Question: at which pressure does the band gap of GaAlP2 (R3m) reach 1.413 eV, within 0.006 eV? Calculations with PBEsol in Quantum ESPRESSO 7.5 answer it. Runs are available only at 0, 1.5, 3 and 6 GPa.

First run: 0 GPa, giving 1.449 eV.

First run: extreme setting, value too high. Remaining settings lie on one side. Run at 1.5 GPa gives 1.417 eV. This meets the target of 1.413 eV. No further runs.